**A target Debye temperature for LiCoO2 (R-3m): search over the share of Li replaced by Na**

For LiCoO2 (R-3m), a Debye temperature of 703 K is wanted, within 2 K. The share of Li replaced by Na that gives it is found from PBEsol calculations in VASP 6.6.1. Only the settings 0, 33.3, 66.7 and 100 % are available for runs.

First, 33.3 % is tried. It gives 687 K. This is too low. From one run, the direction is not known. So a second run is made at 0 %. It gives 702 K. This lies within the tolerance of the target. The search is finished after two runs.